The goal is the pressure at which Lu2ScAlO6 (I4/m) has an effective electron mass of 0.942 mₑ, to within 0.004 mₑ. Runs use mBJ in VASP. The crystal structures were relaxed beforehand with r2SCAN. Runs are only possible at the settings 0, 4, 8 and 16 GPa.

Starting at 0 GPa, the result is 0.975 mₑ.
4 GPa is tried next and gives 0.943 mₑ. It was the only direction left, because the first run used an extreme setting and its value was too high.
This matches the target of 0.942 mₑ within tolerance. The search stops after two runs.